### Picking one of the crystals of space group P4/mmm that contain germanium by its basal-plane Drude plasma energy

This search covers 9 crystals of space group P4/mmm that contain germanium. The target is a basal-plane Drude plasma energy of 4.38 eV, within 0.09 eV. We run PBEsol in VASP for one candidate at a time.

Here is the volume per atom for each candidate, taken from earlier calculations.

| candidate | volume per atom (Å³) |
|---|---|
| WMoSi2Ge2 | 14.096 |
| NiRuGe2 | 13.053 |
| Co2SiGe | 11.214 |
| HfNbGe2 | 18.389 |
| ZrTaGe2 | 18.564 |
| VWSi2Ge2 | 13.763 |
| NbWGe4 | 15.394 |
| Ru2SiGe | 12.923 |
| Ir2SiGe | 13.949 |

Earlier results for crystals of space group P4/mmm that contain germanium show a pattern. Those with a larger volume per atom mostly have a lower basal-plane Drude plasma energy. This guides our choice.

The search begins with ZrTaGe2, which gives 4.23 eV.

This falls short. We try HfNbGe2, with a smaller volume per atom of 18.389 Å³. It gives 4.09 eV.

For HfNbGe2, the value went the wrong way. The rule of thumb does not hold here. The volume per atom is not the only factor. The search goes on. With the result below the target, the search moved to NbWGe4, whose volume per atom is smaller at 15.394 Å³, and obtained 4.42 eV.

So this crystal is the one we wanted. We stop.